### Finding the strain along [010] under uniaxial stress that gives ZnCu2SnSeS3 (P1) a chosen volume per atom

This section looks for the strain along [010] under uniaxial stress that gives ZnCu2SnSeS3 (P1) a volume per atom of 20.27 Å³, allowing a tolerance of 0.01 Å³. The calculations were carried out with PBEsol in VASP. Because the available runs cover just 0, +1.2, +2.4 and +3.6 %, the question can only be answered to the resolution of these settings.

A first run was made at 0 %, and the result is 20.21 Å³. It is known that stretching a crystal usually gives it more volume. As the result up to this point was too low, this pointed towards +2.4 %, which gave 20.32 Å³. A linear estimate based on the last two runs gives about +1.3 %. The nearest available setting is +1.2 %, and there the result is 20.26 Å³. This is within the tolerance, so the search ended here.